Which share of Ag replaced by Na gives LiAg3O2 (Ibam) a lattice parameter b of 10.60 Å within 0.06 Å? Runs with PBE in Quantum ESPRESSO answer this. Only the settings 0, 33.3, 66.7, 83.3 and 100 % are available for runs.

At 83.3 % the value is 10.95 Å. The result is too high, but a single run does not give the direction. At 33.3 %: 10.17 Å. A straight line through the last two results points to about 61 %. The nearest setting, 66.7 %, gives 10.62 Å. The search is complete after three runs, as this result lies within tolerance.